## Finding the strain along [001] under uniaxial stress that gives SiGeSn2 (P-4m2) the wanted minimum direct gap

Using B3LYP in PySCF 2.15.1, I search for the strain along [001] under uniaxial stress at which the minimum direct gap of SiGeSn2 (P-4m2) equals 0.942 eV, within 0.010 eV. The crystal structures used here had already been relaxed with r2SCAN. For this question, I am limited to 0, +1, +2 and +3 %.

My first run is at 0 %. The result is 1.002 eV.

My first run used a setting at the end of the range, and its value came out too high. Only settings on one side remain, so I try +1 % next, which gives 0.975 eV.

The linear estimate from the last two runs puts the target at about +2.2 %. The nearest setting I can use is +2 %, and there I get 0.902 eV.

No setting meets the tolerance. The target of 0.942 eV lies between the results for +1 % and +2 %, which are neighbours, but neither is close enough. The closest is +1 %, with 0.975 eV. A straight line between the two results reaches the target at about +1.5 %.